Problem: from 11 crystals that contain sulfur, find a crystal with a transverse speed of sound of 1.48 km/s (tolerance 0.05 km/s). The transverse speed of sound is computed with PET-MAD-S 1.6 in UPET 0.3.1 for one candidate at a time.

For all candidates the mean atomic mass is known in advance:

| candidate | mean atomic mass (u) |
|---|---|
| Zn3CdSeS3 (Amm2) | 60.5 |
| Mg4TeSeS2 (Pm) | 46.0 |
| Cd5Te2Se2S (R3m) | 100.7 |
| Zn3Cd2SeS4 (I-4m2) | 62.8 |
| Sc4Cu4Se7S (Imm2) | 63.7 |
| Cd3Hg2Te4S (Cm) | 128.1 |
| CuAg5As2S8 (C2) | 63.1 |
| Li2S3 (Cmc2_1) | 22.0 |
| Al2SeS (Pmn2_1) | 41.2 |
| LiYS2 (R-3m) | 40.0 |
| MgPbS2 (P4/mmm) | 73.9 |

For crystals that contain sulfur, earlier results suggest that a higher mean atomic mass usually comes with a lower transverse speed of sound, so the choice follows that trend.

1. We start with Zn3Cd2SeS4, which gives 2.22 km/s.
2. The result is above the target. The next candidate should have a higher mean atomic mass, and Cd5Te2Se2S (mean atomic mass 100.7 u) gives 1.67 km/s.
3. Since the value exceeds the target, we turn to a crystal with a higher mean atomic mass, Cd3Hg2Te4S (128.1 u). Its result is 1.41 km/s.

The search ends here without a result. According to the results so far and the rule that guided the search, the mean atomic mass of the wanted crystal should lie in the interval from 100.7 u to 128.1 u. No untried candidate has a mean atomic mass in that interval. The closest value, 1.41 km/s, belongs to Cd3Hg2Te4S.